For FePt (P4/mmm), the pressure is varied until the Drude plasma energy is 6.72 eV within 0.01 eV. Each run is a PBE calculation in VASP. Calculations are available at 0, 5, 10 and 20 GPa and at no other settings.

At 0 GPa the result is 6.51 eV. First run at an end of the range: too low. Remaining settings all lie on one side, and 5 GPa is next, with 6.59 eV. Following a straight line through the last two runs, about 13.1 GPa should hit the target. At 10 GPa, the nearest setting available, the result is 6.65 eV. A straight line through the last two runs reaches the target at about 15.8 GPa. The nearest available setting is 20 GPa, which gives 6.72 eV. Close enough to 6.72 eV, and the search stops here.